Among 9 crystals that contain lithium, a crystal with a density of 3.50 g/cm³, within 0.30 g/cm³, was sought by calculating the density of one candidate after another with LDA in VASP 6.6.1.

The mean atomic mass of each candidate is already known and is listed in the following table.

```
candidate              mean atomic mass (u)
Li2Zn2InSb (R3m)                      63.54
LiMg2Sn (Cm)                          43.56
NaLi2Sb (Heusler)                     39.66
LiO (P6_3/mmc)                        11.47
Li5HfAs2N (P4/mmm)                    41.89
LiGaAuPt (F-43m)                     117.18
LiI (rock salt)                       66.92
LiAuSb (half-Heusler)                108.56
LiAuPd2 (Heusler)                    104.19
```

Earlier results for crystals that contain lithium show that those with a higher mean atomic mass mostly have a higher density, and this trend guided the choice. The first candidate is Li5HfAs2N, whose density comes out as 4.89 g/cm³. The result lies above the target, and the search moves to a lower mean atomic mass. For NaLi2Sb (39.66 u) the calculation yields 3.56 g/cm³. Its result meets the target of 3.50 g/cm³ within the tolerance, which identifies it as the crystal sought.